## The pressure that gives TiAl (P4/mmm) a chosen density

The target is a density of 5.15 g/cm³ for TiAl (P4/mmm), with a tolerance of 0.07 g/cm³. The setting varied is the pressure. Each run uses PBE in the unnamed code. Only the settings -2, -1, 0, 1.8, 4.2, 9, 18, 30, 45 and 60 GPa were available for the runs.

We begin at 0 GPa. The result is 3.83 g/cm³. The value obtained so far is too low. Since pressure raises the density, the search moves to 9 GPa. This run gives 4.10 g/cm³. By a linear estimate, the target lies at roughly 44.0 GPa. The run is made at 45 GPa, the nearest available setting. It returns 4.90 g/cm³. A linear estimate from the last two points puts the target near 56.2 GPa. We run at 60 GPa, the closest setting available. The result is 5.17 g/cm³. The result falls within the tolerance. In total, the search took four runs.

Each run mentioned so far appears in the table below. Rows follow the order in which the runs were made.

| pressure (GPa) | density (g/cm³) |
|---|---|
| 0 | 3.83 |
| 9 | 4.10 |
| 45 | 4.90 |
| 60 | 5.17 |